Among 10 crystals that contain magnesium, the search is for a crystal with a density of 6.49 g/cm³, allowing 0.10 g/cm³. Each candidate's density is computed in turn with PBE in VASP 6.6.1. For each candidate, the mean atomic mass is available in advance, as shown here.

| candidate | mean atomic mass (u) |
|---|---|
| Mg7Se (P1) | 31.1 |
| MgRe (zinc blende) | 105.3 |
| MgSn2O3 (P-4m2) | 51.6 |
| Mg2Zn3O (P4/nmm) | 43.5 |
| MgC (P4/mmm) | 18.2 |
| Mg3CdS2 (P6mm) | 41.6 |
| Mg5CdTe6 (P-4m2) | 83.3 |
| MgO (WC type) | 20.2 |
| MgNb2O4 (P-6m2) | 39.2 |
| Mg5SiN2 (P-62m) | 22.2 |

The choice of candidates is guided by a trend seen in earlier results for crystals that contain magnesium, in which a higher mean atomic mass is mostly accompanied by a higher density.

The search starts with Mg5SiN2, which gives 1.80 g/cm³. Since the value is too low, the next candidate should have a higher mean atomic mass. MgRe, with 105.3 u, gives 6.52 g/cm³. This crystal fulfils the requirement, and no further candidates need to be examined.